# Adjusting the mean nearest-neighbour distance of ZrTi2WN4 (P-3m1) by varying the shear strain between [1-100] and [11-20]

The question here is which shear strain between [1-100] and [11-20] gives ZrTi2WN4 (P-3m1) a mean nearest-neighbour distance of 2.1453 Å, to within 0.0006 Å. Calculations with PBEsol, run in SIESTA, are used to answer it. The possible settings for a run are limited to 0, +2.25, +4.5 and +6.75 %, so the answer has to be found among these values.

At 0 %, the starting point, the calculation gives 2.1562 Å. The value obtained at the extreme setting used first is too high. This leaves only the settings on one side to be examined, beginning with +4.5 %, for which the calculation gives 2.1489 Å.

A straight line through the last two runs reaches the target at about +6.7 %. The nearest available setting is +6.75 %, which gives 2.1451 Å. The deviation from the target is now within the tolerance. The search therefore ends after three runs.

Each run mentioned above appears once in the table below, in the order of execution.

```
strain (%)	mean nearest-neighbour distance (Å)
0	2.1562
4.5	2.1489
6.75	2.1451
```